The lattice parameter c of B2SbAs (R3m) as a function of share of B replaced by Al

Calculations with PBEsol, run in VASP 6.6.1, were set up to find the share of B replaced by Al at which the lattice parameter c of B2SbAs (R3m) reached 34.58 Å, give or take 0.30 Å. Only a fixed set of settings was available for the simulations: 0, 25, 50, 87.5 and 100 %.

The initial run was made at 87.5 % and gave 40.57 Å. That was too high, and a single run could not show which way to go, so a second run followed at 50 %. It gave 38.10 Å. The change was in the right direction but too small, so 0 % was tried next and gave 34.78 Å. The value was within the tolerance of the target, which ended the search after three runs.